Screening crystals that contain gallium for a chosen minimum direct gap

Here is a search problem. Which of these 14 crystals that contain gallium has a minimum direct gap of 2.9 eV to within 0.1 eV? We answer it with VASP 6.6.1 at the vdW-DF-cx level, one candidate after another. Keep in mind that the geometries come from an earlier relaxation with PBEsol. For every candidate the mean atomic mass is already known. Here it is:

| candidate | mean atomic mass (u) |
|---|---|
| LuGaO3 (C2/m) | 58.54 |
| ScGaO3 (P6_3/mmc) | 32.54 |
| GaAlSb2 (P3m1) | 85.06 |
| Al2GaN3 (Immm) | 27.62 |
| GaIn2N3 (Immm) | 56.90 |
| GaCu2BSe4 (I-4) | 65.44 |
| GaAlAs2 (R3m) | 61.64 |
| Sc3GaP4 (Cm) | 41.06 |
| GaAlSb2 (P-4m2) | 85.06 |
| GaAlN2 (R3m) | 31.18 |
| GaAlP2 (R3m) | 39.66 |
| GaCu2BTe4 (I-4) | 89.75 |
| GaIn3AsP3 (Amm2) | 72.75 |
| GaBiO3 (C2/m) | 65.34 |

Earlier results for crystals that contain gallium show that those with a higher mean atomic mass mostly have a smaller minimum direct gap. We use this to guide the choice. Starting with GaCu2BTe4, we get 0.9 eV. Since the result is too low, GaIn2N3 comes next. Its mean atomic mass of 56.90 u is lower. The calculation gives 0.4 eV. The value for GaIn2N3 went the wrong way. This shows that the mean atomic mass is only a rough guide. Since the result is too low, Al2GaN3 comes next. Its mean atomic mass of 27.62 u is lower. The calculation gives 2.9 eV. So this crystal is the one we were looking for.